Among 11 crystals of two elements, the aim is to find one whose elastic constant C33 is 119.9 GPa, within 10.0 GPa. Each candidate is calculated in turn with MACE-MPA-0+D3(BJ) using MACE. Earlier calculations give the formation energy of each candidate, as listed below.

| candidate | formation energy (eV/atom) |
|---|---|
| InN (wurtzite) | -0.049 |
| InO (I4/mmm) | -1.446 |
| B2S3 (P3_121) | -0.363 |
| NbP (I4_1md) | -1.074 |
| Bi3Sb5 (R3m) | -0.002 |
| GaN (wurtzite) | -0.637 |
| AlN (wurtzite) | -1.553 |
| ZnSe (wurtzite) | -0.687 |
| Lu2O3 (R-3c) | -3.920 |
| GaSb (wurtzite) | -0.117 |
| SnSe2 (CdI2 type) | -0.416 |

The choice is guided by a trend seen in earlier results for crystals of two elements: those with a higher formation energy mostly show a lower elastic constant C33. The search starts with GaN, whose elastic constant C33 comes out as 357.9 GPa. To bring the value down, a crystal with a higher formation energy is chosen: Bi3Sb5, at -0.002 eV/atom. It gives 28.7 GPa. On a straight line through the two latest results, the target corresponds to a formation energy near -0.178 eV/atom. Next is GaSb, the closest of those left at -0.117 eV/atom. It gives 117.5 GPa. This is the crystal the search was looking for, found after three runs.